Out of 10 crystals that contain scandium, I want one whose effective electron mass comes to 0.57 mₑ within 0.01 mₑ. The calculations use PBEsol in VASP 6.6.1, and I do them for one candidate at a time. Earlier calculations give the band gap for each candidate, as follows.

```
candidate    structure  band gap (eV)
K2ScCuI6         Fm-3m          1.547
ScAlGaInAs4         Pm          0.583
ScAl2B5P8           Cm          0.297
ScGaBi2O6           R3          2.997
ScAgGe2O6          R-3          1.805
Sc3GaIn3N7         R3m          0.549
YSc5InN7            Cm          0.354
ScInN2          Pmn2_1          1.516
ScAl3N4           P3m1          3.006
Sc3Al2GaN6        Amm2          1.510
```

Earlier results for crystals that contain scandium show that those with a larger band gap mostly have a larger effective electron mass. I used this to guide the choice. Starting with Sc3GaIn3N7, I obtain an effective electron mass of 0.32 mₑ. Below the target, so next comes ScAgGe2O6, whose band gap is larger at 1.805 eV. It gives 0.41 mₑ. The value lies below the target, which points to a larger band gap. The next candidate is ScGaBi2O6, with 2.997 eV, and it yields 0.63 mₑ. After three runs, I have no candidate to propose. The results and the rule I followed point to a band gap between 1.805 eV and 2.997 eV for the wanted crystal, yet every untried candidate lies outside that range. Of the crystals computed, ScGaBi2O6 came closest, with 0.63 mₑ.